The task is to find the biaxial strain in the (0001) plane giving LaYAl2O6 (R32) a volume per atom of 11.109 Å³, to within 0.040 Å³. Runs are done with PET-OMat-S in UPET. Runs are possible only at -2.4, -1.2, 0, +1.2 and +2.4 %.

We start at 0 % and obtain 10.788 Å³. It is known that stretching a crystal usually gives it more volume. With the value too low, the next setting is +2.4 %, and it gives 11.189 Å³. The target is bracketed by 0 % and +2.4 %. At +1.2 %, between them, the result is 10.986 Å³. Neither +1.2 % nor +2.4 %, adjacent among the available settings, comes within tolerance of the target, although 11.109 Å³ lies between their results. The nearer one is +2.4 % (11.189 Å³). Interpolating linearly, the target would be reached at about +1.9 %.